## Screening crystals of two elements for a target Young's modulus

The search covers 9 crystals of two elements and looks for a Young's modulus of 117.02 GPa within 5.00 GPa. Each candidate is calculated in turn with PET-OMat-S in UPET 0.3.1.

The volume per atom of every candidate is known from earlier calculations and is listed below.

| candidate | volume per atom (Å³) |
|---|---|
| Cd7Ge (P4/mmm) | 22.63 |
| PtBi4 (P4/nbm) | 28.61 |
| Au7Pd (Fm-3m) | 17.57 |
| YZn (CsCl type) | 22.92 |
| Co2Ni (Cm) | 10.78 |
| InAs (wurtzite) | 29.69 |
| MnW (P4/mmm) | 13.50 |
| InTe (CsCl type) | 28.92 |
| SnS (rock salt) | 25.01 |

For crystals of two elements, the Young's modulus is mostly lower where the volume per atom is larger, according to earlier results. The next candidate is chosen on this basis.

The first candidate is Cd7Ge, with a Young's modulus of 9.57 GPa. Since the value is too low, the next candidate is Co2Ni, whose volume per atom is smaller (10.78 Å³). Result: 243.05 GPa. Linear estimate: volume per atom of about 17.18 Å³. Nearest remaining candidate: Au7Pd (17.57 Å³), giving 41.95 GPa. The linear estimate from the last two results is a volume per atom of about 15.04 Å³. The closest candidate left is MnW, at 13.50 Å³, which gives 125.52 GPa. After four runs, the search stops with no crystal found. The results and the guiding rule place the required volume per atom between 13.50 Å³ and 17.57 Å³. None of the remaining candidates lies there, and the nearest value obtained is 125.52 GPa, for MnW.